Goal: find the biaxial strain in the (010) plane at which BaSrRu2O6 (Amm2) has a density of 6.922 g/cm³ within 0.008 g/cm³, using PBEsol calculations in GPAW. Sampling is restricted to -0.5, 0, +0.5 and +1 %, with nothing in between.

The search begins at 0 %, with a result of 6.980 g/cm³. It is known that stretching a crystal usually lowers its density. With the current value too high, that points to +1 %, and the run there gives 6.872 g/cm³. From the last two results, a straight line suggests roughly +0.54 %. The nearest choice is +0.5 %, which gives 6.926 g/cm³. This falls within the tolerance, so the search for 6.922 g/cm³ ends with three runs.